### Finding the biaxial strain in the (111) plane at which CuBC4N4 (P-43m) reaches a wanted birefringence

I search for the biaxial strain in the (111) plane at which the birefringence of CuBC4N4 (P-43m) comes to -0.008, accepting a deviation of 0.002. Each run is an N12 calculation in VASP. The settings available to me are -2.4, -1.2, 0, +1.2 and +2.4 %, and nothing in between.

A first run at 0 % yields 0.000. Since the result is too high and a single run shows no direction, I add a run at −2.4 %. It yields 0.026. The straight line through the last two runs crosses the target at about +0.7 %. I therefore calculate at +1.2 %, the nearest setting, which yields -0.009. This is within the tolerance, so the search ends here after three runs.